# Finding a crystal with a wanted mean nearest-neighbour distance among crystals that contain calcium

This search goes through 11 crystals that contain calcium to find one with a mean nearest-neighbour distance of 1.957 Å, within 0.040 Å. The mean nearest-neighbour distance is calculated with PBE+D3 in SIESTA, one candidate at a time.

The mean atomic mass of each candidate is already known, as listed in the table below.

```
candidate                  mean atomic mass (u)
Ca3Se2S (P-6m2)                           51.71
Ca2AsCl (P3m1)                            47.63
BaCaI2F2 (R3m)                            78.20
CaAs2O6 (P-31m)                           31.77
SrCaSn2O6 (Fm-3m)                         46.11
Ca3CdF8 (Pm-3m)                           32.05
CaCu2O2 (I4_1/amd)                        39.83
BaCaBr2F2 (R3m)                           62.54
BaCaCl2F2 (R3m)                           47.72
CaCd2Sb2 (P-3m1)                         101.68
RbCaF3 (cubic perovskite)                 36.51
```

What do earlier results for crystals that contain calcium tell us? Mostly, a higher mean atomic mass goes together with a larger mean nearest-neighbour distance, and we will let this guide the choice.

To start, we calculate Ca3CdF8 and obtain 2.375 Å. The value lies above the target. A crystal with a lower mean atomic mass is therefore next: CaAs2O6, whose mean atomic mass is 31.77 u. It gives 1.944 Å. Here we have found the crystal we wanted, after two runs.